Among 12 crystals of the WC type, one with a density of states near the Fermi level of 2.9 states/eV per atom, within 0.1 states/eV per atom, was sought. Candidates were calculated one after another with LAK in VASP. The calculations used structures relaxed beforehand with PBE. The mean atomic mass of each candidate was already known and is listed below.

| candidate | mean atomic mass (u) |
|---|---|
| TbTe | 143.26 |
| MoP | 63.46 |
| NiAu | 127.83 |
| CoPd | 82.68 |
| CoRh | 80.92 |
| AlNi | 42.84 |
| NiPd | 82.56 |
| SiC | 20.05 |
| NiPt | 126.89 |
| TiCo | 53.40 |
| MoSb | 108.86 |
| CoCu | 61.24 |

Among crystals of the WC type, a higher mean atomic mass had mostly gone with a higher density of states near the Fermi level in earlier results. The search used this as a guide, within crystals of the WC type only.

The first calculation, for MoP, returned 0.4 states/eV per atom. Since the value fell short of the target, TbTe was chosen for its higher mean atomic mass of 143.26 u. Its result was 2.9 states/eV per atom. With this result inside the tolerance, the crystal was identified and no further candidates were examined. The search used two runs.